## Finding the share of Si replaced by Al that gives RuWSi (P-62m) a chosen lattice parameter c

Suppose we need the lattice parameter c of RuWSi (P-62m) to be 3.99 Å, within 0.01 Å. We find the share of Si replaced by Al that achieves this by calculating with PBE in Quantum ESPRESSO 7.5 at one setting after another. The calculations can only be run at the following settings: 0, 33.3, 66.7 and 100 %.

Our first calculation is at 0 %. The result is 3.87 Å. We started at the edge of the range of settings. That result was too low, which left only the settings on one side as candidates. Of these, 66.7 % came next, with a result of 4.03 Å. At 0 % we were on one side of the target and at 66.7 % on the other. The next run, at 33.3 %, sits between the two and gives 4.00 Å. This result meets the target within the tolerance, so we stopped the search at this point.